Search for a prescribed volume per atom among crystals that contain magnesium

Among 10 crystals that contain magnesium, we seek one with a volume per atom of 26.4 Å³ ± 0.6 Å³, computing candidates in turn with LDA+SOC using VASP 6.6.1.

For guidance, the mean atomic mass of each candidate is listed:

| candidate | structure | mean atomic mass (u) |
|---|---|---|
| MgBeSe2 | P3m1 | 47.8 |
| LiMgAs | half-Heusler | 35.4 |
| MgSe | rock salt | 51.6 |
| MgZnSe2 | P3m1 | 61.9 |
| MgSnSb2 | R3m | 96.6 |
| MgTe | NiAs type | 76.0 |
| MgSnBi2 | R3m | 140.2 |
| MgSnP2 | R3m | 51.2 |
| MgPd3 | Cu3Au type | 85.9 |
| MgCdSe2 | P3m1 | 73.7 |

Guided by earlier results, in which crystals that contain magnesium with a higher mean atomic mass mostly show a larger volume per atom, the search proceeds accordingly. The first candidate, MgSnBi2, gives 35.9 Å³. Since the value lies above the target, we turn to MgSnSb2, whose mean atomic mass is lower at 96.6 u. It gives 33.5 Å³. The result exceeds the target. Next is MgZnSe2, with a lower mean atomic mass of 61.9 u, which yields 23.5 Å³. Joining the last two results by a straight line gives a mean atomic mass of about 72.0 u for the target. MgCdSe2, with 73.7 u, is nearest and gives 26.4 Å³. With this result, the crystal matching 26.4 Å³ is found.